Target volume per atom for Sb4Te3S3 (C2/m): search over the biaxial strain in the (001) plane

We search for the biaxial strain in the (001) plane that brings the volume per atom of Sb4Te3S3 (C2/m) to 28.6 Å³ ± 0.1 Å³. All runs use PBE+D3(BJ) in VASP 6.6.1. Calculations can be done at -1, 0, +1 and +2 % only.

The first run, at 0 %, gives 28.2 Å³. So far the value is too low. We know that stretching a crystal usually gives it more volume. The search therefore moves to +2 % and obtains 28.9 Å³. A straight line through the last two runs reaches the target at about +1.1 %. The nearest available setting is +1 %. It gives 28.6 Å³. That is close enough to 28.6 Å³. No further runs are needed.